At what pressure does SiGe (P3m1) have a lattice parameter c of 13.034 Å, to within 0.010 Å? I find out with calculations in tblite, using GFN1-xTB. I can only run calculations at the following settings: 0, 1, 2, 3 and 4 GPa.

A first calculation at 0 GPa yields 13.180 Å. I next try 1 GPa, because the current value is too high and pressure usually shortens the lattice parameters. The run gives 13.127 Å.

The linear estimate through the last two points is 2.8 GPa. Taking the nearest available setting, 3 GPa, I obtain 13.031 Å. With this value inside the tolerance, the search is complete after three runs.